This entry determines, by optB88-vdW calculations in CP2K, the strain along [010] under uniaxial stress at which TiNbSi2Ge2 (C2) attains a density of 6.064 g/cm³ within 0.006 g/cm³. Only the settings -2.4, -1.6, -0.8 and 0 % are open to calculation.

I start at 0 % and obtain 5.992 g/cm³. I next try −0.8 %, because the current value is too low and stretching a crystal usually lowers its density. The run gives 6.029 g/cm³. From the last two runs, a straight line points to about −1.56 %. At −1.6 %, the nearest available setting, the result is 6.066 g/cm³. This is within the tolerance, so I stop here.